Maximum zone-centre phonon frequency without LO shift across crystals of space group Imm2: searching for a target value

Out of 13 crystals of space group Imm2, the goal is one with a maximum zone-centre phonon frequency without LO shift of 364.53 cm⁻¹, within 20.00 cm⁻¹. Candidates are calculated one after another with MACE-MPA-0 in MACE 0.3.16.

The table below gives the known mean atomic mass of each candidate.

```json
[
  {"candidate": "Cr3MoN2", "mean atomic mass (u)": 47},
  {"candidate": "TiTaWC3", "mean atomic mass (u)": 75},
  {"candidate": "ZrHfNb2Si8", "mean atomic mass (u)": 57},
  {"candidate": "BaHfAl2O6", "mean atomic mass (u)": 47},
  {"candidate": "AlBi3O6", "mean atomic mass (u)": 75},
  {"candidate": "Ta3As2P", "mean atomic mass (u)": 121},
  {"candidate": "NbSi4SnC4", "mean atomic mass (u)": 37},
  {"candidate": "HfTa2NbO8", "mean atomic mass (u)": 63},
  {"candidate": "Si7Ge3C4", "mean atomic mass (u)": 33},
  {"candidate": "SrAl2SnO6", "mean atomic mass (u)": 36},
  {"candidate": "Sr2IrS2O2", "mean atomic mass (u)": 66},
  {"candidate": "YScBN3", "mean atomic mass (u)": 31},
  {"candidate": "La2Tl2Sb2O", "mean atomic mass (u)": 135}
]
```

A rule of thumb from earlier work on crystals of space group Imm2: where the mean atomic mass is higher, the maximum zone-centre phonon frequency without LO shift is mostly lower. This guides the choice here.

1. The first candidate is TiTaWC3, and its maximum zone-centre phonon frequency without LO shift comes out at 638.33 cm⁻¹.
2. We are above the target, so I chose La2Tl2Sb2O, which has a higher mean atomic mass (135 u). The calculation gives 369.87 cm⁻¹.

So this crystal is the one, found after two runs.